Target: a minimum direct gap of 1.748 eV for MgZn2O3 (Imm2), within 0.030 eV. Setting varied: thickness of a film with (010) faces. Method: PBE in VASP 6.6.1. For this question, the choice is limited to 4.9, 9.8, 14.7 and 19.6 Å, since those are the only settings at which runs are possible.

Run 1 is at 14.7 Å and yields 1.599 eV.

That is too low, and a single run does not tell us which way to move. A second run at 4.9 Å gives 2.193 eV.

The target lies between the results at 4.9 Å and 14.7 Å, so the next run is at 9.8 Å, between the two. It gives 1.756 eV.

This is acceptably close to the target of 1.748 eV, so the search is complete.